Here we search 14 crystals of space group C2/m for one with a Debye temperature of 677.96 K, with a tolerance of 20.00 K. Each step is a PET-OMAD-S calculation in UPET for a single candidate.

The table below lists the mean nearest-neighbour distance of each candidate, taken from earlier calculations.

| candidate | mean nearest-neighbour distance (Å) |
|---|---|
| Mg2PdPt | 2.693 |
| HfWN2 | 2.199 |
| ScAlInN3 | 2.122 |
| WMo3N4 | 2.152 |
| La4AlAgSn2 | 3.047 |
| Zr2Nb4C3 | 2.191 |
| BaSrAl8 | 2.805 |
| Mg3SbAs | 2.716 |
| Ba2Nb2O7 | 1.988 |
| Y2Sc2AlN5 | 2.182 |
| Sc3BiN4 | 2.212 |
| GeSn2Te2Se2 | 2.809 |
| TaNbW2 | 2.777 |
| TaNb5C2N4 | 2.172 |

For crystals of space group C2/m, earlier results suggest that a larger mean nearest-neighbour distance usually goes with a lower Debye temperature. This helps us decide which candidate to try.

We start with Mg3SbAs. The calculation gives 269.07 K. Too low. The next candidate should have a smaller mean nearest-neighbour distance, so we take ScAlInN3, at 2.122 Å, and get 675.75 K. The search ends with ScAlInN3, at 675.75 K. That meets the target, and it needed two runs.